**The density of Fe2AsBr (P-6m2) as a function of the pressure**

The aim of this part is to find the pressure at which the density of Fe2AsBr (P-6m2) reaches 7.17 g/cm³, to within 0.07 g/cm³, using PBEsol calculations in Quantum ESPRESSO. Only the settings 0, 5, 10 and 15 GPa were available for the runs.

A first run was made at 0 GPa and gave 6.67 g/cm³.

Physics gives a clear hint here: pressure raises the density. With the value too low, the next setting to try was 5 GPa, and it produced 7.16 g/cm³. This value is sufficiently close to the target, and so no further runs were needed.